This search determines the uniaxial strain along x that brings the pressure of TiO2 (anatase) to -5.5 GPa, within 0.2 GPa. Calculations use LDA and are performed in the unnamed code. Runs are available only at the following settings: +0.6, +1.2, +1.8, +2.4 and +3 %.

Starting at +1.8 %, the result is -4.0 GPa. As stretching a crystal lowers the pressure in it, a value that is too high indicates on which side to continue. The next run uses +3 % and yields -6.2 GPa. A straight line through the last two runs reaches the target at about +2.62 %. The nearest available setting is +2.4 %, which gives -5.1 GPa. Between +2.4 % and +3 %, two neighbouring settings, the computed value passes through the target of -5.5 GPa. Neither run lies within the tolerance, however. The nearest value, -5.1 GPa, belongs to +2.4 %. A linear fit through both results reaches the target at about +2.62 %.